Which of 8 silicon-doped crystals has a gap between filled and empty levels of 0.28 eV, within 0.01 eV? The gap between filled and empty levels is calculated with r2SCAN+rVV10 in VASP, one candidate at a time. For each candidate, the change in volume per atom is already known from previous calculations. The table lists these values.

```
candidate  crystal structure                      defect  change in volume (%)
BP                       R3m  Si-doped, cell of 50 atoms                 -0.61
WSe2                P6_3/mmc  Si-doped, cell of 24 atoms                 -0.03
BAs                 P6_3/mmc  Si-doped, cell of 48 atoms                 -0.33
InSe                     R3m  Si-doped, cell of 28 atoms                 -0.06
BiSb3Se6                 R3m  Si-doped, cell of 30 atoms                 -1.04
GeBi4Te7               P-3m1  Si-doped, cell of 36 atoms                 -1.64
Lu4P2S3                P-6m2  Si-doped, cell of 27 atoms                  0.96
BN                     P-6m2  Si-doped, cell of 36 atoms                  6.55
```

The search relies on a trend seen in earlier results for silicon-doped crystals. Those with a larger change in volume per atom mostly have a larger gap between filled and empty levels.

1. First comes Si-doped InSe, with a gap between filled and empty levels of 0.21 eV.
2. That is too low, so the next candidate has a larger change in volume per atom: Si-doped WSe2, with -0.03 %. It gives 0.28 eV.

That settles it: this is the crystal that was looked for.